This section looks for one among 12 crystals of three elements with an elastic constant C11 of 330 GPa, within 8 GPa. Candidates are calculated one at a time with SevenNet-0 in SevenNet. Below, the volume per atom of each candidate is given. All values stem from earlier calculations.

```
candidate,volume per atom (Å³)
MgIn2O4 (spinel),13.302
GdGaO3 (R3c),11.784
Zr3Hf4Al (P-6m2),21.970
HfVFe2 (Heusler),13.792
TiRuO4 (P-42_1m),10.923
Rb2ClF (P4/mbm),28.950
Co2IrSi6 (I4/mmm),13.828
TiSnH6 (Fm-3m),12.666
MgCdSe2 (P-4m2),28.404
AlCuO2 (P3m1),11.295
MnAu2Sn (Heusler),19.074
Nb3MoN4 (P-6m2),10.809
```

For crystals of three elements, a larger volume per atom mostly goes with a lower elastic constant C11. The search uses this as a guide.

GdGaO3 is the first candidate. Its elastic constant C11 is 278 GPa.

This falls short of the target. The next crystal, Nb3MoN4, has a smaller volume per atom of 10.809 Å³. Its result is 333 GPa.

This crystal fits. Two runs were made in all.